Which biaxial strain in the (0001) plane brings the volume per atom of Al6P5N (P31m) to 18.970 Å³, give or take 0.050 Å³? The answer comes from PET-OMAD-S calculations in UPET. Results are available for -1.2, 0, +1.2 and +2.4 %, and nowhere in between.

At 0 %, the starting run gives 18.310 Å³.
So far the result is too low, and stretching a crystal usually gives it more volume. This points to +2.4 % as the next setting. It gives 18.962 Å³.
With the target of 18.970 Å³ met within the tolerance, the search ends.